This section records a search for the biaxial strain in the (010) plane at which the volume per atom of Si4Ge11Sn (Pm) equals 23.12 Å³ to within 0.05 Å³. All runs used r2SCAN in VASP. I can only run the calculation at the following settings: -1, 0, +1 and +2 %.

My first run was at 0 %, and the result is 22.73 Å³.

So far the value is too low. Since stretching a crystal usually gives it more volume, I moved to +1 %, which gives 23.10 Å³. I accepted this value, since it lies within the tolerance, and made no further runs.